### Crystals of four elements: selection by maximum zone-centre phonon frequency without LO shift

Which of 9 crystals of four elements has a maximum zone-centre phonon frequency without LO shift of 358 cm⁻¹, within 10 cm⁻¹? To answer this, the maximum zone-centre phonon frequency without LO shift is computed with MACE-MPA-0, using MACE, for one candidate at a time. From earlier calculations, the volume per atom is known for every candidate. The values are shown below.

| candidate | structure | volume per atom (Å³) |
|---|---|---|
| Sc2ZrPbO6 | I-42m | 12.866 |
| MgCd2Co3O6 | P3m1 | 13.669 |
| SrMgSO | R3m | 17.688 |
| InCoAgAu | F-43m | 16.956 |
| TaCr4CN4 | P3m1 | 8.766 |
| MgHfCu2S4 | P-3m1 | 20.965 |
| NbMoSiC | Pmm2 | 13.328 |
| TiPtP2Cl2 | P2/m | 20.216 |
| MgIn2GeO6 | P4/mmm | 11.331 |

Earlier results for crystals of four elements show that those with a larger volume per atom mostly have a lower maximum zone-centre phonon frequency without LO shift. This guides the choice of candidates.

The first calculation is made for TiPtP2Cl2 and yields 331 cm⁻¹. Because the last result is too low, the search moves to a crystal with a smaller volume per atom, namely SrMgSO (17.688 Å³). The result is 352 cm⁻¹. This is close enough to the target of 358 cm⁻¹, and the search among the crystals ends here.